For NaBr (rock salt), the share of Na replaced by K was varied to bring the volume per atom to 31.25 Å³, within 0.50 Å³. Each run was a PET-OMAD-S calculation in UPET. For this question, the available settings were 0, 25, 50, 75 and 100 %, and each run used one of these values.

I started at 100 %, which gave 35.11 Å³.

Since the first run had been at the end of the available settings and its value was too high, the remaining candidates all lay on one side. Running 50 % next gave 31.13 Å³.

This met the target of 31.25 Å³ within the tolerance, so the search was complete.

By interpolating between the runs, I estimated that exactly 31.25 Å³ would be reached at about 51.5 %.